We look for the strain along [111] under uniaxial stress that gives MgO (rock salt) an isotopically pure lattice thermal conductivity at 300 K of 62.03 W/(m K), within 0.40 W/(m K), using r2SCAN calculations in VASP. The available runs cover 0, +0.5, +1 and +1.5 % and nothing in between.

A first run at 0 % returns 69.48 W/(m K). The search began at one boundary of the settings, where the value proved too high. Moving to the only side left, it tries +0.5 % and finds 67.39 W/(m K). Treating the change between the last two runs as linear, we expect the target near +1.78 %. The run at +1.5 %, the nearest available, gives 62.03 W/(m K). The value meets the target of 62.03 W/(m K) within the tolerance. The search is complete after three runs.

The following table collects each run described so far, from first to last.

| strain (%) | lattice thermal conductivity at 300 K, single isotopes (W/(m K)) |
|---|---|
| 0 | 69.48 |
| 0.5 | 67.39 |
| 1.5 | 62.03 |